Our question concerns TiWO4 (Cmmm): for which biaxial strain in the (100) plane is its density equal to 7.737 g/cm³, within a tolerance of 0.009 g/cm³? We answer it by calculation, using Quantum ESPRESSO with PBEsol. It should be kept in mind that runs are possible at -1.5, -1, -0.5 and 0 % and at no other settings.

At -1.5 %, the calculated value is 7.804 g/cm³. The value so far is too high. We know that stretching a crystal usually lowers its density, so the next setting to try is -0.5 %. It gives 7.678 g/cm³.

A linear estimate from the last two runs places the target near -0.97 %. The closest setting we can use is -1 %, and there the result is 7.740 g/cm³. The result meets the target of 7.737 g/cm³ within the tolerance, and no further runs are needed.